TiSnS4 (P-3m1): in-plane stress against biaxial strain in the (0001) plane

We search for the biaxial strain in the (0001) plane that brings the in-plane stress of TiSnS4 (P-3m1) to 1.318 GPa. The tolerance is 0.300 GPa. All runs use LDA in CP2K. The settings available for runs are -1.6, -0.8, +0.8 and +1.6 %, and no others.

At +1.6 %, the first run yields 2.710 GPa. So far the result is too high. Since more stretching needs more tensile stress, the next run uses -0.8 %. The result is -1.504 GPa. By a linear estimate, the target lies at about +0.81 %. The next run is at +0.8 %, the nearest available setting. It yields 1.399 GPa. This falls within the tolerance of the target value, 1.318 GPa. The search ends after three runs.

The table below lists all runs in the order they were made.

| strain (%) | in-plane stress (GPa) |
|---|---|
| 1.6 | 2.710 |
| -0.8 | -1.504 |
| 0.8 | 1.399 |